## Finding the pressure that gives Ti3WO8 (P2/m) its wanted lattice parameter b

For Ti3WO8 (P2/m), we search for the pressure that yields a lattice parameter b of 2.8845 Å within 0.0010 Å, running PBEsol calculations in VASP 6.6.1. Runs are available at 0, 2.5, 5 and 7.5 GPa and at no other settings.

We begin at 0 GPa and obtain 2.9068 Å.

The current result is too high, and pressure usually shortens the lattice parameters. The next run therefore uses 5 GPa and yields 2.8913 Å.

From the last two runs, a linear estimate gives about 7.2 GPa. The nearest setting we can use is 7.5 GPa, which yields 2.8839 Å.

This meets the target of 2.8845 Å within the tolerance, so no further runs are needed.